The goal here is to find the biaxial strain in the (100) plane at which LiBiO2 (P4mm) has a band gap of 1.382 eV, within 0.007 eV. We answer this with LDA, using Elk 10.4.9. The structures used here come from an earlier relaxation with PBE+D3(BJ), not with the method of the present calculations. Keep in mind that the settings are fixed in advance. Only 0, +1.5, +3 and +4.5 % can be used.

As a starting point, we take 0 %. The result is 1.496 eV. The first run was made at an extreme setting, and the result was above the target. This leaves settings on one side only. We therefore try +1.5 % next and obtain 1.433 eV. From the last two runs, a linear estimate gives about +2.7 %. The run at +3 %, the nearest setting available, yields 1.386 eV. That is close enough to 1.382 eV, and no further runs are needed.